A maximum zone-centre phonon frequency without LO shift of 232.3 cm⁻¹, within 10.0 cm⁻¹, is the target of this search among 11 crystals of space group P4/mmm. For each candidate, the maximum zone-centre phonon frequency without LO shift is obtained from a separate HSE06 calculation in the unnamed plane-wave code.

Below, each candidate is listed with its volume per atom from earlier calculations.

| candidate | volume per atom (Å³) |
|---|---|
| Ti2CuW | 15.32 |
| KSrHf2O6 | 14.15 |
| NbCo2Rh | 12.48 |
| Al4CoNi3 | 11.84 |
| In2Co | 19.00 |
| NiAuSn4 | 22.62 |
| Cu5Ag | 13.00 |
| ZrHf3N4 | 11.63 |
| NbAu3 | 17.41 |
| Y3Zn2Au | 23.06 |
| Ti5Ru3 | 14.80 |

The choice of candidates is guided by earlier results for crystals of space group P4/mmm, in which a larger volume per atom mostly goes with a lower maximum zone-centre phonon frequency without LO shift.

The first candidate is KSrHf2O6, for which a maximum zone-centre phonon frequency without LO shift of 777.2 cm⁻¹ is obtained. The last result exceeds the target. A candidate with a larger volume per atom is therefore calculated: Y3Zn2Au (23.06 Å³), which yields 157.2 cm⁻¹. A linear estimate from the last two results places the target near a volume per atom of 21.98 Å³. The closest remaining candidate is NiAuSn4, at 22.62 Å³, which yields 163.1 cm⁻¹. The last result falls short of the target. A candidate with a smaller volume per atom is therefore calculated: In2Co (19.00 Å³), which yields 228.5 cm⁻¹. The search ends here, since this crystal reaches the target of 232.3 cm⁻¹ within the tolerance after four runs.